Which of 9 crystals of space group I-42d has a band gap of 2.7 eV, within 0.1 eV? We calculate the band gap with optB88-vdW in CP2K 2026.2, one candidate at a time.

The next table collects the mean nearest-neighbour distance for each candidate, as found in earlier calculations.

```
candidate  mean nearest-neighbour distance (Å)
GaAlP2                                    2.38
LiAlO2                                    1.83
LiAlTe2                                   2.68
LiGaS2                                    2.34
GaAuS2                                    2.38
AgGaS2                                    2.39
LiAlS2                                    2.31
LiAlSe2                                   2.45
CdPbAs2                                   2.72
```

Earlier results for crystals of space group I-42d show that those with a larger mean nearest-neighbour distance mostly have a smaller band gap. We use this to guide the choice. For GaAlP2, our first candidate, the band gap is 1.8 eV. That is too low, so we turn to a crystal with a smaller mean nearest-neighbour distance: LiAlS2, with 2.31 Å. It gives 3.6 eV. A straight line through the last two results puts the target at a mean nearest-neighbour distance of about 2.34 Å. Of the candidates left, LiGaS2 comes nearest (2.34 Å), and it gives 2.7 eV. So this is the crystal we want. The search takes three runs in total.